### Finding the strain along [001] under uniaxial stress at which KMgScN2 (P-4m2) reaches a target volume per atom

We look for the strain along [001] under uniaxial stress at which KMgScN2 (P-4m2) has a volume per atom of 19.53 Å³. A difference of 0.02 Å³ is allowed. The runs use PBE+rVV10L in VASP 6.6.1. We can only run the calculation at 0, +0.8, +1.6 and +2.4 %. No other settings are available.

The first setting is 0 %. It gives 19.26 Å³. With the value too low, and knowing that stretching a crystal usually gives it more volume, we choose +0.8 %. This run gives 19.40 Å³.

The linear estimate from the last two runs is about +1.54 %. The closest setting we can use is +1.6 %. There the result is 19.54 Å³. It is within the tolerance. So three runs were enough to reach the target.